We want to find the strain along [1-100] under uniaxial stress at which Ba2SrTi3O9 (P3m1) has a transverse strain of 0.4 %, give or take 0.1 %. To do so, we run calculations with PBE in VASP. It helps to keep in mind that the calculations cover just -2, -1, +1 and +2 %, and nothing beyond these settings.

The search opens at -2 %, with a result of 0.7 %. With the current result too high, physics offers a clear hint: a crystal that is stretched in one direction usually shrinks across it. Following that hint, the search moves to +1 %, which gives -0.3 %. If the result changed in a straight line, the target would lie at about -1.1 %. The run at -1 %, the nearest available setting, gives 0.4 %. At -1 % the result is 0.4 %, which meets the target of 0.4 %. The search took three runs.